### Tuning the birefringence of PaYO4 (I4_1/amd) by biaxial strain in the (001) plane

At which biaxial strain in the (001) plane does the birefringence of PaYO4 (I4_1/amd) come to 0.022, within 0.004? We answer this with PBEsol calculations in the unnamed plane-wave code. Runs are available at 0, +1.5, +3 and +4.5 % and at no other setting.

We start at 0 % and obtain 0.052.
The opening run at the edge of the range returns a value above the target. That leaves settings on one side only, and +1.5 % comes next, with a result of 0.030.
The value moves toward the target without reaching it, so the next run goes further, to +4.5 %, and yields -0.006.
With the target between the values at +1.5 % and +4.5 %, we try +3 %, between the two, and get 0.011.
Settings +1.5 % and +3 % are neighbours, and their results enclose the target of 0.022. Neither result lies within the tolerance, so the search stops without a match. The nearest result belongs to +1.5 % (0.030), and a straight line between the two reaches 0.022 at roughly +2.1 %.